The aim is to find, among 8 point defects in crystals that contain bismuth, one whose defect formation energy equals 0.81 eV within 0.04 eV. Candidates are calculated one at a time with PET-OMAD-S+D3(BJ), using UPET. Earlier calculations provide the outward shift of the neighbours of each candidate, listed as follows.

| candidate | crystal structure | defect | mean outward shift of neighbours (Å) |
|---|---|---|---|
| Bi6TeSe5 | P3m1 | Se vacancy (site 5 of 5), cell of 35 atoms | −0.2 |
| BiSb3Te5Se | Cm | Sb-on-Te antisite (site 2 of 5), cell of 30 atoms | −0.1 |
| PbBi4Te7 | P-3m1 | Te vacancy (site 3 of 4), cell of 35 atoms | −0.3 |
| BiSb3Te6 | R3m | Te vacancy (site 2 of 6), cell of 29 atoms | −0.2 |
| Bi3Te2Se | P3m1 | Se vacancy (site 2 of 2), cell of 35 atoms | −0.3 |
| BiSb3Te4S2 | R3m | Bi-on-Te antisite (site 3 of 4), cell of 30 atoms | 0.0 |
| BiSbTe2Se | R3m | Sb-on-Se antisite, cell of 35 atoms | 0.0 |
| SnBiSbTe4 | – | Te vacancy (next to 3 Sb and 3 Sn), sheet, cell of 27 atoms | −0.3 |

The choice of candidates follows a trend from earlier results for point defects in crystals that contain bismuth: a larger outward shift of the neighbours mostly comes with a lower defect formation energy.

For the Se vacancy in Bi6TeSe5, the first candidate, the defect formation energy comes out as 1.51 eV. Being above the target, the result calls for a larger outward shift of the neighbours. The next candidate, the Bi-on-Te antisite in BiSb3Te4S2 at 0.0 Å, gives 0.83 eV. The search is thus complete after two runs, with this crystal as the result.